The task is to find which of 13 crystals that contain potassium has a mean nearest-neighbour distance of 2.16 Å, to within 0.03 Å. The mean nearest-neighbour distance is calculated for one candidate at a time with LDA in CP2K. The following table gives the known mean atomic mass for every candidate.

| candidate | mean atomic mass (u) |
|---|---|
| RbKGe2O3 (R-3m) | 45.40 |
| KTi2PC (P4mm) | 35.56 |
| KCdCClO3 (P-6m2) | 35.28 |
| K3VO4 (I-42m) | 29.03 |
| K2SI3Br3 (R3m) | 81.19 |
| RbKAl2Br8 (Cmmm) | 68.15 |
| K2MgZnF6 (Fm-3m) | 28.19 |
| K3Na5S4 (P-43m) | 30.04 |
| KIn9Co2 (P6/mmm) | 99.20 |
| KAgBr2 (Pmmn) | 76.69 |
| K2CdCl2F2 (P4/mmm) | 42.79 |
| KBiO3 (cubic perovskite) | 59.21 |
| KTiPBr (R3m) | 49.46 |

In crystals that contain potassium, earlier calculations show the mean nearest-neighbour distance tending to be larger when the mean atomic mass is higher. Candidates are chosen with this in mind.

1. First candidate: KBiO3, giving a mean nearest-neighbour distance of 2.27 Å.
2. Since the value is too high, the search moves to a lower mean atomic mass and takes RbKGe2O3 (45.40 u), which yields 2.14 Å.

This crystal meets the requirement, and no further candidates need checking.